### A search among crystals that contain magnesium for a chosen formation energy

The task: among 14 crystals that contain magnesium, find one with a formation energy of -1.63 eV/atom, within 0.10 eV/atom. Each candidate is calculated in turn with MACE-MPA-0 in MACE 0.3.16.

We start from earlier calculations. They give the following volume per atom for the candidates.

```
candidate          volume per atom (Å³)
MgAl2O4 (Pnma)                     9.28
MgSnP2 (I-42d)                    25.16
Mg4TeS3 (Pm)                      25.83
MgZn2GeO4 (Ima2)                  14.05
Mg2BiSbN4 (I-4m2)                 13.00
Mg2CdSe2S (Imm2)                  26.81
MgHfTiO5 (Amm2)                   12.65
Mg3ZnSi4N8 (P1)                   10.81
Mg6Te2SeS3 (Pmm2)                 27.49
Mg3ZnO4 (Imm2)                    11.38
Mg5ZnO6 (Cm)                      11.34
MgAlIn3CdO8 (R3m)                 12.93
Mg3ZnO4 (P4/mmm)                   9.80
LiMg2Hg (Heusler)                 19.45
```

Among crystals that contain magnesium, a larger volume per atom mostly goes with a higher formation energy. Earlier results show this. We use it to pick the next candidate. The search begins with Mg3ZnO4 (Imm2). It gives -2.47 eV/atom. The value is below the target. Next is LiMg2Hg, with a larger volume per atom of 19.45 Å³. It gives -0.25 eV/atom. A straight line through the last two results puts the target at a volume per atom of about 14.43 Å³. Of those left, MgZn2GeO4 comes nearest, at 14.05 Å³. It gives -1.61 eV/atom. That is close enough to -1.63 eV/atom. The search ends after three runs.